## Adjusting pressure to reach a target band gap for LaLuAl2O6 (P-3m1)

The aim here is to find the pressure for which LaLuAl2O6 (P-3m1) has a band gap of 3.56 eV, to within 0.02 eV. Calculations were carried out with VASP 6.6.1 at the LDA level. Structural relaxation had been carried out with HSE06 before the present calculations. Runs are available at 0, 5, 10, 15 and 20 GPa and at no other settings.

At 20 GPa, the calculated value is 3.71 eV. Since the first run was made at an extreme setting and the value obtained was too high, the remaining settings all lie on one side. Of these, 15 GPa is the next, and it gives 3.61 eV. The change is in the correct direction but too small. A run at 10 GPa, further along, gives 3.50 eV. Settings 10 GPa and 15 GPa are adjacent among those available, and the target of 3.56 eV lies between their results, yet neither result falls within the tolerance. The closer of the two is 15 GPa, with 3.61 eV. A linear interpolation between the two results reaches the target at about 12.7 GPa.